One candidate at a time, the formation energy of 11 crystals that contain hafnium is calculated with r2SCAN in VASP until one lies within 0.080 eV/atom of −2.756 eV/atom. The table below lists the mean nearest-neighbour distance for each candidate, taken from earlier calculations.

```
candidate,mean nearest-neighbour distance (Å)
Zr2HfTi3N6 (Cm),2.17
HfSe2 (Pca2_1),2.64
Hf2NbVN4 (P-6m2),2.18
HfNi2Si2 (I4/mmm),2.37
HfNbAlC (P-3m1),2.38
Zr3HfCN3 (R3m),2.28
Hf2WGeO8 (P2),1.95
MgHf4ZnI2N6 (I4/mmm),2.28
HfTi2MoSi8 (Pm),2.50
HfNb3Si2C6 (P3m1),2.00
BaHfAs2O8 (P-3m1),1.81
```

In earlier results for crystals that contain hafnium, the formation energy is mostly higher where the mean nearest-neighbour distance is larger. This is used to choose the next candidate.

Starting with Zr2HfTi3N6, the calculation gives −1.945 eV/atom. Since the result is above the target, the next candidate has a smaller mean nearest-neighbour distance. The choice is Hf2WGeO8 (1.95 Å), which gives −2.801 eV/atom. Here the search stops, since this crystal meets the target within the tolerance.